**Searching crystals of space group I-42m for a given band gap**

The goal is to find, among 9 crystals of space group I-42m, a crystal whose band gap is 0.291 eV to within 0.050 eV. The band gap was computed with PBEsol in VASP 6.6.1, candidate by candidate. The table lists the mean atomic mass of each candidate, which was known beforehand:

| candidate | mean atomic mass (u) |
|---|---|
| BeAl2SiAs4 | 49 |
| MnIn2PbTe4 | 125 |
| GaIn3Se4 | 91 |
| RbAg2PS4 | 58 |
| MgAg2GeS4 | 55 |
| GaCd2AuS4 | 77 |
| ZnGa2GeN4 | 42 |
| Zn2InAgS4 | 60 |
| ScAgSn2O6 | 49 |

Looking at earlier results for crystals of space group I-42m, those with a higher mean atomic mass tend to have a smaller band gap. I used that to pick candidates.

MnIn2PbTe4 comes first, at 0.000 eV.

The value falls short, so the search moves to a lower mean atomic mass. GaIn3Se4, with 91 u, comes out at 0.000 eV.

Too low means going to a lower mean atomic mass. For Zn2InAgS4 (mean atomic mass 60 u) the result is 0.986 eV.

A straight line through the last two results puts the target at a mean atomic mass of about 82 u. Of the candidates left, GaCd2AuS4 is closest (77 u), and it gives 0.287 eV.

This one meets the target of 0.291 eV, so the search ends here after four runs.